Here the target is an electron affinity of 3.95 eV, within 0.02 eV. There are 11 films with (11-20) faces to choose from. We work through them one at a time with RPBE in GPAW 26.7.0. The calculations used structures already relaxed with a different method, PBEsol.

The table shows the band gap for every candidate, taken from earlier calculations.

```
candidate,crystal structure,film,band gap (eV)
GaAlN2(11-20),P3m1,4.7 Å,1.72
Hg2SeS(11-20),P3m1,4.3 Å,1.69
GaAlP2(11-20),R3m,7.7 Å,1.37
AlGa2AsP2(11-20),P3m1,7.8 Å,1.25
AlAs(11-20),wurtzite,10.0 Å,1.62
CdZnS2(11-20),P3m1,7.9 Å,2.34
ScGaIn2N4(11-20),–,"7 Å, Ga at the surface",1.46
B2SbAs(11-20),R3m,8.9 Å,0.35
ZnCdTe2(11-20),R3m,4.4 Å,2.48
AlGa2SbP2(11-20),–,"8 Å, Sb at the surface",0.95
ScAgS2(11-20),R3m,7.4 Å,1.74
```

Earlier work on films with (11-20) faces helps here. In those crystals, the electron affinity mostly falls as the band gap rises. So we pick candidates accordingly. GaAlN2(11-20) comes first. Its electron affinity is 3.59 eV. Too low. The next candidate should have a smaller band gap. We take AlGa2AsP2(11-20) (1.25 eV), which gives 3.95 eV. The search ends here. This crystal is the one.